Which biaxial strain in the (001) plane gives GaCuSe2 (I-42d) a strain normal to the plane of -1.904 %, to within 0.200 %? We find out by calculating with PBEsol in VASP. The runs are limited to -1.6, -0.8, +0.8 and +1.6 %, and nothing in between.

We start at -0.8 % and get 0.966 %. Right now we are too high. Here the physics helps: a crystal that is stretched in a plane usually gets thinner across it. That points us to +0.8 %, which gives -0.967 %. We take a linear estimate through the last two runs: about +1.58 %. The nearest available setting, +1.6 %, gives -1.947 %. That falls inside the tolerance around the target, and we are done after three runs.

The table below lists every run from above, in the order we ran them.

\begin{tabular}{lr}
\hline
strain (\%) & normal strain (\%) \\
\hline
-0.8 & 0.966 \\
0.8 & -0.967 \\
1.6 & -1.947 \\
\hline
\end{tabular}